The minimum direct gap of WS2 (P6_3/mmc) depends on the strain along [1-100] under uniaxial stress. Using PBE in CP2K, we search for the setting that brings it to 1.846 eV, within 0.008 eV. The geometries entering these calculations come from an earlier relaxation with PBE+D3(BJ). Runs are available at -1.5, -0.75, 0, +0.75 and +1.5 % and at no other settings.

At -1.5 %, the calculation yields 1.972 eV. An initial value above the target, obtained at the limit of the range, left settings on only one side to try. Next was 0 %: 1.889 eV. The last two runs suggest, by a linear estimate, a setting of about +0.78 %. The closest one available is +0.75 %, and it yields 1.845 eV. This result lies within the tolerance of the target, and the search ends here.